The aim is to find the biaxial strain in the (001) plane at which the band gap of SiGe5N8 (Pm) equals 2.69 eV, within a tolerance of 0.03 eV. The calculations use PBEsol+D3(BJ) in GPAW 26.7.0. Prior to these calculations, all structures were relaxed with r2SCAN. The set of settings at which calculations were possible is limited to -3, -1.5, 0, +1.5 and +3 %.

The search begins at 0 %, where the value obtained is 2.50 eV. The value lies below the target. To establish the direction in which to proceed, a second run is made at -3 %, with the result 2.71 eV. This value meets the target of 2.69 eV within the tolerance, so no further runs are required.